Solution sheet: biaxial strain in the (001) plane and the volume per atom of Si3SnO8 (C2)

At which biaxial strain in the (001) plane does the volume per atom of Si3SnO8 (C2) reach 16.5 Å³, within 0.1 Å³? Calculations with MACE-MPA-0+D3(BJ) in MACE answer this. The available settings are 0, +1.5, +3 and +4.5 %, and no others.

Start at +3 %. The result is 16.0 Å³. The result is too low. Recall that stretching a crystal usually gives it more volume. We therefore try +4.5 % and get 16.5 Å³. This is within the tolerance. The search ends.